# Matching a desired Debye temperature across crystals that contain niobium

We seek, among 12 crystals that contain niobium, a crystal whose Debye temperature equals 483.4 K to within 10.0 K, calculating the Debye temperature of each candidate in turn with MACE using MACE-MPA-0. As a starting point, the volume per atom of every candidate is available from earlier calculations, and these values are given in the following table.

| candidate | volume per atom (Å³) |
|---|---|
| Ti3NbC4 (Pm-3m) | 10.50 |
| TaNb2Sb (Ama2) | 18.69 |
| ZrTa2NbSi8 (Amm2) | 15.21 |
| Hf3Nb2O10 (I4/mmm) | 10.79 |
| Nb3In (Pm-3n) | 18.91 |
| ZrTaNb4N6 (P3m1) | 11.13 |
| Ta3Nb3C4N2 (Pm) | 12.02 |
| TaNb7N8 (Fmm2) | 10.92 |
| BaSr2Nb3O9 (P4/mmm) | 13.81 |
| LuNbO4 (P2/c) | 12.07 |
| Sr3Ta2NbO9 (P-3m1) | 13.47 |
| TaNb5O15 (P1) | 13.53 |

The choice of candidates was guided by earlier results for crystals that contain niobium, in which a larger volume per atom is mostly accompanied by a lower Debye temperature.

1. The first calculation, for Nb3In, returns 311.4 K.
2. The value lies below the target, which points to a candidate whose volume per atom is smaller. For BaSr2Nb3O9, with 13.81 Å³, the result is 490.3 K.

This crystal is therefore the one that was sought, and the search ended there.